**Pressure and the minimum direct gap of BiSCl (Pnma)**

The aim was to find the pressure that brings the minimum direct gap of BiSCl (Pnma) to 2.07 eV, within 0.01 eV. I calculated it with r2SCAN+D3(BJ) in VASP 6.6.1. I can only run the calculation at the following settings: 0, 1.5, 3 and 6 GPa.

I started at 0 GPa, which gives 2.26 eV.

My first run used a setting at one end of the range, and its value came out too high. That leaves only the settings on one side, so I ran 1.5 GPa next. It gives 2.18 eV.

Drawing a straight line through the last two points puts the target at about 3.6 GPa. At 3 GPa, the closest available setting, the result is 2.13 eV.

The linear estimate from the last two runs is about 4.8 GPa. I used 6 GPa, the nearest setting available, and it gives 2.07 eV.

This is within the tolerance, so I ended the search here.